The task is to find one of 12 crystals that contain tin whose longitudinal speed of sound is 5.66 km/s, within 0.10 km/s. The longitudinal speed of sound is obtained from calculations with PET-OMat-S in UPET, made for a single candidate at a time.

Each candidate's mean atomic mass is known beforehand, as the following table shows.

| candidate | structure | mean atomic mass (u) |
|---|---|---|
| Fe12SnPbBi2 | P-6m2 | 88.4 |
| Cs4Sn3PbI12 | Pm | 130.9 |
| Au3SiSn3 | Cm | 139.3 |
| V2GeSnH2 | Pmm2 | 49.2 |
| Cu3Au4PdSn4 | C2/m | 130.0 |
| PbSnS2 | R-3m | 97.5 |
| Ga2Ni3Sn2 | C2/m | 79.0 |
| Ag12Sn3Sb | Fmm2 | 110.8 |
| MgCdSn2P4 | I-4 | 62.3 |
| Co3W3Si2GeSn | Pm | 97.6 |
| Sn2TeSe | R-3m | 111.0 |
| Si4Ge3Sn | P-43m | 56.1 |

Earlier results for crystals that contain tin show that those with a higher mean atomic mass mostly have a lower longitudinal speed of sound. This guides the choice among the candidates. We begin with Sn2TeSe, for which the calculation gives 3.33 km/s. Being too low, this points towards a lower mean atomic mass. The candidate V2GeSnH2, with a mean atomic mass of 49.2 u, gives 5.64 km/s. This is the crystal that was sought, and the search ends here.